Goal: find the share of Mg replaced by Sc at which MgB2 (P6/mmm) has a bulk modulus of 154 GPa, give or take 2 GPa. Method: PBEsol in VASP. Calculations were possible at 0, 25, 50, 75 and 100 %, and at no other settings.

Starting point 100 %, result 201 GPa. First run: an extreme setting, and the value is too high. There is nothing further out in that direction, so the search moves the other way. 50 % gives 177 GPa. The last two runs, joined by a straight line, hit the target at roughly 2 %. 0 % is the nearest setting I can use, and it gives 154 GPa. Close enough to the target of 154 GPa. Done after three runs.

For reference, these are all the runs from this search, in the order they were carried out.

| share replaced (%) | bulk modulus (GPa) |
|---|---|
| 100 | 201 |
| 50 | 177 |
| 0 | 154 |